We want to find the biaxial strain in the (0001) plane at which KLiTa2O6 (R3) has a band gap of 2.941 eV, give or take 0.020 eV. To get there we run PBEsol calculations in VASP 6.6.1. The list of possible settings is short: -1.5, -0.75, 0, +0.75 and +1.5 %. Nothing outside that list can be run.

At 0 %, our first calculation comes out at 2.824 eV.

Too low so far, and one run doesn't tell us the direction. We try -1.5 % next and get 2.951 eV. That is within the tolerance, and the search stops after two runs.